It was to be found which of 16 films that contain oxygen reaches an ionisation energy of 6.45 eV, within 0.10 eV. For this, the candidates were calculated one at a time with r2SCAN, using VASP 6.6.1. Earlier calculations have already provided the band gap of every candidate. These values are listed here:

| candidate | crystal structure | film | band gap (eV) |
|---|---|---|---|
| ZnO(100) | P4_2/mnm | 11.0 Å | 1.40 |
| Zr2HfTiO8(010) | Cmmm | 10.3 Å | 1.89 |
| Na3BiO4(010) | P2/c | 13.4 Å | 1.48 |
| MgZn3Cd2O6(10-10) | P31m | 10.2 Å | 1.50 |
| V2Zn2O7(110) | C2/m | 10.1 Å | 2.70 |
| LiScO2(001) | P4_12_12 | 8.2 Å | 3.92 |
| NbVBi2O8(100) | I-4m2 | 7.4 Å | 3.43 |
| MgZn2O3(010) | Imm2 | 19.4 Å | 2.03 |
| MgTiO3(001) | C2/m | 6.4 Å | 3.53 |
| MgHfIn2O6(11-20) | P-3m1 | 5.2 Å | 2.24 |
| SnSiO4(100) | P-42_1m | 6.8 Å | 2.76 |
| LiNbO3(001) | C2/c | 14.7 Å | 3.17 |
| Li2SO4(100) | P2_1/c | 8.1 Å | 6.72 |
| MgZn4O5(110) | I4/mmm | 8.5 Å | 1.68 |
| NaIO4(001) | I4_1/a | 5.7 Å | 3.14 |
| Sr2TiSnO6(100) | P4/mbm | 8.5 Å | 2.78 |

Earlier results for films that contain oxygen show that those with a larger band gap mostly have a higher ionisation energy, and this was used to guide the choice of candidates.

The search was started with Li2SO4(100), which gave 7.45 eV.

Too high a result was obtained, and the next candidate, MgTiO3(001), was picked for its smaller band gap of 3.53 eV. Its result is 7.10 eV.

To bring the result down, Sr2TiSnO6(100) was taken next, as its band gap of 2.78 eV is smaller. It gave 6.43 eV.

The tolerance is met, so this is the crystal that was being looked for.